Calculations with MACE-MPA-0 in MACE, one candidate at a time, look for a Young's modulus of 86.54 GPa within 7.00 GPa among 10 crystals of space group P2/m.

Earlier calculations give the volume per atom of each candidate:

```
candidate     volume per atom (Å³)
ZrMo3N4                      10.67
TiCrN2                        8.87
MnFe2Ni                      11.44
MgSnPb2Te4                   32.64
CaEuMn4P4                    17.04
Cd4SiGeO8                    11.67
Y4PClO4                      17.11
LaScO3                       14.34
Y2Sc2AlInAs6                 22.40
NbMo3                        16.27
```

Previous results for crystals of space group P2/m mostly pair a larger volume per atom with a lower Young's modulus, and candidates are chosen accordingly. The first candidate, Cd4SiGeO8, gives 143.86 GPa. Above the target, so a larger volume per atom is tried next. LaScO3, at 14.34 Å³, gives 113.29 GPa. The last two results, joined linearly, point to a volume per atom of about 16.68 Å³. Of those left, CaEuMn4P4 is closest (17.04 Å³). Result 111.24 GPa. The value is above the target, so the next candidate has a larger volume per atom. This is Y4PClO4 (17.11 Å³), which gives 132.51 GPa. Contrary to the rule of thumb, Y4PClO4 moved the result away from the target. Something besides volume per atom matters here. The search goes on. As the value is above the target, Y2Sc2AlInAs6 is tried next, having a larger volume per atom (22.40 Å³). It yields 86.24 GPa. Close enough to 86.54 GPa, so this is the crystal sought.